The question was at which share of Cu replaced by Pd the volume per atom of CoNiCu2 (Pmm2) reaches 11.81 Å³, within 0.07 Å³. It was answered by calculations with SevenNet-l3i5 in SevenNet. Calculations are restricted to the settings 0, 25, 50 and 75 %, and no others can be run.

First, a run at 50 % was made, giving 12.24 Å³.

Too high a value was obtained, and one run does not show which way to go. A second run at 0 % gave 11.37 Å³.

A straight line through the last two results gives about 25 % for the target. The nearest available setting is 25 %, which gave 11.80 Å³.

With this result the target of 11.81 Å³ is reached within the tolerance, and the search was ended after three runs.